Dependence of the volume per atom of Si2Ge3Sn (P3m1) on strain along [0001] under uniaxial stress

Calculations with LDA in the unnamed plane-wave code were used to establish at which strain along [0001] under uniaxial stress the volume per atom of Si2Ge3Sn (P3m1) comes to 22.825 Å³, with a tolerance of 0.010 Å³. Only the settings -1, -0.5, 0, +0.5 and +1 % can be used for the runs.

The first setting tested was 0 %, giving 22.973 Å³. Because stretching a crystal usually gives it more volume, a result that is too high indicates on which side the next setting lies. -0.5 % was therefore run, giving 22.902 Å³. From a straight line through the last two points, the target is expected at approximately -1.04 %, so the nearest available setting, -1 %, was used next, giving 22.832 Å³. This lies within the tolerance, and the search was completed.